We search 11 crystals that contain magnesium for a formation energy of -3.0827 eV/atom, within 0.1000 eV/atom, calculating one candidate at a time with LDA in Quantum ESPRESSO.

Previous calculations supply the volume per atom for all candidates, which the table shows.

| candidate | volume per atom (Å³) |
|---|---|
| MgSiN2 (Pna2_1) | 10.4 |
| MgHgSb (half-Heusler) | 25.4 |
| CaMg4O5 (Immm) | 9.9 |
| MgO (rock salt) | 9.0 |
| Ba2Mg4SbAs3 (Cm) | 26.9 |
| YMg4In (F-43m) | 23.2 |
| Mg4AsCl5 (P-62m) | 23.8 |
| MgTiSnO5 (Cmc2_1) | 11.9 |
| La2MgGeO6 (R-3) | 11.3 |
| LiMgSb (half-Heusler) | 20.1 |
| Mg2SiGeAs4 (I-4) | 23.4 |

The choice follows a trend seen in earlier results for crystals that contain magnesium. Those with a larger volume per atom mostly have a higher formation energy. We begin the search with Ba2Mg4SbAs3 and obtain -0.9295 eV/atom. That is too high, so we turn to a crystal with a smaller volume per atom: MgTiSnO5, with 11.9 Å³. It gives -2.7656 eV/atom. A linear estimate from the last two results points to a volume per atom of about 9.3 Å³. We take MgO, at 9.0 Å³ the closest remaining candidate, and obtain -3.0806 eV/atom. The result lies within the tolerance of the target, which makes this the crystal we seek.